To find the biaxial strain in the (001) plane that brings the density of Ta2O5 (C2/c) to 8.62 g/cm³ within 0.01 g/cm³, runs with HSE06 in VASP 6.6.1 are made at several settings. Runs could be performed at 0, +0.5, +1 and +1.5 % and at no other settings.

The first run, at 0 %, gives 8.72 g/cm³.

Here the value was too high, and stretching a crystal usually lowers its density. The next setting chosen on that basis was +0.5 %, giving 8.67 g/cm³.

On a straight line through the two latest results, the target falls at about +1.00 %, and the run at +1 %, the nearest available setting, gives 8.62 g/cm³.

The result falls within the tolerance, which concluded the search.